**Adjustment of the volume per atom of Nb3WO8 (P2/m) by variation of the strain along [010] under uniaxial stress**

The question is at which strain along [010] under uniaxial stress the volume per atom of Nb3WO8 (P2/m) reaches 11.788 Å³, within 0.010 Å³. It is answered by PBE calculations in CP2K. Only the settings -3, -2, -1 and 0 % can be used for the runs.

The first run is made at 0 %, and 11.873 Å³ is obtained. It is known that stretching a crystal usually gives it more volume. With the current value too high, the search was therefore moved to −2 %, which gave 11.762 Å³. As the target is bracketed by −2 % and 0 %, the run at −1 % is made next. It gives 11.820 Å³. No available setting gives a result within the tolerance. The target of 11.788 Å³ lies between the results for the neighbouring settings −2 % and −1 %, but neither result is close enough. The closest is −2 %, with 11.762 Å³. A straight line between the two results reaches 11.788 Å³ at about −1.6 %.

A complete list of the runs described above is given in the following table, in order of execution.

```
strain (%),volume per atom (Å³)
0,11.873
-2,11.762
-1,11.820
```